The goal is a shear modulus of 8.5 GPa, within 0.8 GPa. The candidates are 15 crystals that contain bismuth. We compute them one by one using PBE+D3(BJ) in GPAW.

Here is the formation energy of each candidate. We know these from earlier calculations.

| candidate | structure | formation energy (eV/atom) |
|---|---|---|
| BiAsTe2Se | R3m | -0.1620 |
| NbBiBr8 | C2/m | -0.9719 |
| BaLiBi | P-62m | -0.8252 |
| BiSbTe3 | R3m | -0.1710 |
| BiSbI6 | R3 | -0.7433 |
| BiBr3 | C2/m | -0.9808 |
| BiTe | P-3m1 | -0.1925 |
| BiI3 | P-31m | -0.7987 |
| BiSbBr6 | C2 | -0.9116 |
| Tl2BiSb | P4/mmm | 0.0200 |
| Bi2Se3 | R-3m | -0.3953 |
| Bi2Te3 | R-3m | -0.2247 |
| BiSbSe3 | R3m | -0.3290 |
| LiBiSCl2 | Cmcm | -1.2344 |
| Bi2S3 | R-3m | -0.4817 |

Earlier results for crystals that contain bismuth show a trend. Those with a higher formation energy mostly have a higher shear modulus. We use this to guide the choice.

Take BaLiBi first. It gives 17.9 GPa. Above target. We go to BiBr3, with its lower formation energy of -0.9808 eV/atom, and get 5.3 GPa. A linear estimate from the last two points says the formation energy should be about -0.9413 eV/atom. The closest remaining candidate is BiSbBr6, with -0.9116 eV/atom. Its result is 5.7 GPa. Here is where the search ends. The results so far, together with the rule we searched by, put the wanted crystal at a formation energy between -0.9116 eV/atom and -0.8252 eV/atom. None of the untried candidates falls in that window. The closest we got was BiSbBr6, at 5.7 GPa. That took three runs in total.